The question is at which biaxial strain in the (0001) plane the mean nearest-neighbour distance of Zn2Cd2Te3Se (R3m) reaches 2.630 Å, within 0.002 Å. We answer it with PBE calculations in VASP 6.6.1. For this question, only the settings -3.6, -2.4, -1.2 and 0 % are open to us in the runs.

We begin with -2.4 %, which yields 2.634 Å. Known from physics: stretching a crystal usually moves its atoms apart. With the current value too high, the search moves to -3.6 % and obtains 2.624 Å. Since -3.6 % and -2.4 % are adjacent settings and their results lie on opposite sides of the target of 2.630 Å, the search cannot go further. Neither is close enough. Of the two, -2.4 % comes nearer, giving 2.634 Å. Drawing a straight line between the two results, the target would lie at about -2.9 %.